The task is to find, among 16 crystals of space group Pmm2, a crystal with a maximum zone-centre phonon frequency without LO shift of 245.1 cm⁻¹, within 20.0 cm⁻¹. The maximum zone-centre phonon frequency without LO shift is computed for one candidate after another, using MACE-MPA-0 in MACE.

Each candidate's mean atomic mass is given below. These values are known before the search begins.

| candidate | mean atomic mass (u) |
|---|---|
| ZnPbSeS | 95.90 |
| Ca2ZnCdO4 | 40.24 |
| Hf3NbO8 | 63.03 |
| Al2Cd3Pt3 | 122.05 |
| Ti2NbCo8Cu | 60.30 |
| Ta2WSi4Ge | 91.34 |
| Hf2TiTaSi4 | 87.27 |
| Co2Ni6Pd3Pt | 82.03 |
| LiNbSO | 36.98 |
| Ta3Nb3In2 | 131.40 |
| AlAg6As | 93.64 |
| B4SbAsP2 | 37.73 |
| Sr3ZrSn2O9 | 49.03 |
| Ba2TiPbO6 | 62.57 |
| TaNbN2 | 75.47 |
| ZrTiCr2N4 | 37.39 |

Among crystals of space group Pmm2, a higher mean atomic mass mostly goes with a lower maximum zone-centre phonon frequency without LO shift. This is known from earlier results. It helps us choose the next candidate. We start with ZnPbSeS. The calculation gives 222.5 cm⁻¹. This is too low. So we choose a crystal with a lower mean atomic mass: Ta2WSi4Ge, with 91.34 u. It gives 244.1 cm⁻¹. The result agrees with the target 245.1 cm⁻¹ within the tolerance. The search ends with this crystal after two runs.